Let's find which biaxial strain in the (100) plane brings the strain normal to the plane of BaSrO4 (Cmmm) to −0.235 %, within 0.050 %. The calculations use PBEsol in VASP 6.6.1. We can only run the calculation at a fixed set of settings, namely -1, -0.5, +0.5 and +1 %.

We start at −1 % and get 0.567 %. The current value is too high. It is known that a crystal that is stretched in a plane usually gets thinner across it. Following that, the next setting is −0.5 %, with a result of 0.281 %. If we draw a straight line through the last two runs, it reaches the target at about +0.40 %. The nearest setting we can use is +0.5 %, and that gives −0.268 %. So the result falls within the tolerance, and the search is finished after three runs.